# Finding the pressure that gives LaSbI2N2 (Pmm2) a chosen lattice parameter a

At which pressure does the lattice parameter a of LaSbI2N2 (Pmm2) reach 3.7851 Å, within 0.0030 Å? Calculations with PBE+D3(BJ) in VASP answer this. Calculations can be run only at the settings 0, 1, 2 and 4 GPa, so the answer has to be taken from among these values.

The result of the first run, at 0 GPa, is 3.8462 Å. It is known that pressure usually shortens the lattice parameters. As the value obtained so far is too high, the search moves to 1 GPa, and the result there is 3.8300 Å. Following a straight line through the last two runs, the target lies near 3.8 GPa. The next run uses 4 GPa, the nearest setting, and gives 3.7856 Å. This meets the target of 3.7851 Å within the tolerance, and no further runs are needed.